Using PET-MAD-S 1.6 in UPET, we searched for the share of Zr replaced by Sc at which the bulk modulus of Zr6VTe2 (P-62m) equalled 58.25 GPa within 2.00 GPa. Calculations were limited to the settings 16.7, 66.7, 83.3 and 100 %.

The first run, at 83.3 %, gave 63.69 GPa. The value was too high. Since one run could not tell us the direction, we tried 66.7 % next and obtained 70.04 GPa. According to a straight line through the two latest points, the target lay near 98 %. A run at 100 %, as close to this as possible, gave 59.06 GPa. With the result inside the tolerance around the target of 58.25 GPa, the search finished after three runs.